A screen of crystals that contain copper for a chosen isotopically pure lattice thermal conductivity at 300 K

We want to find which of 16 crystals that contain copper has an isotopically pure lattice thermal conductivity at 300 K of 45.05 W/(m K), within 0.80 W/(m K). We calculate the isotopically pure lattice thermal conductivity at 300 K for one candidate at a time with PET-OMat-S in UPET. The following table gives the mean atomic mass for each candidate, which is known before the search.

```
candidate	structure	mean atomic mass (u)
InCuO2	R-3m	52.59
Li2CuSb	F-43m	49.80
ScIn2Cu3O6	C2/m	46.77
GaCuO2	R-3m	41.32
Cu2ZnSnS4	P-42m	54.93
LaCuO2	R-3m	58.61
GaCuO2	P6_3/mmc	41.32
GaCuHg2S4	I-4	82.84
CuScO2	R-3m	35.12
Cu2ZnSnS4	I-42m	54.93
GaCuSe2	I-42d	72.80
AlCuSe2	I-42d	62.12
InCuSe2	I-42d	84.08
AlCuO2	P6_3/mmc	30.63
ZnCu2GeSe4	I-4	72.62
CuScO2	P6_3/mmc	35.12
```

The choice follows a trend from earlier results. In crystals that contain copper, the isotopically pure lattice thermal conductivity at 300 K is mostly lower when the mean atomic mass is higher. We start with CuScO2 (R-3m), whose isotopically pure lattice thermal conductivity at 300 K comes out at 23.53 W/(m K). This is below the target, so we pick a crystal with a lower mean atomic mass next: AlCuO2, with a mean atomic mass of 30.63 u. It gives 45.52 W/(m K). That is close enough to 45.05 W/(m K), and the search ends with this crystal.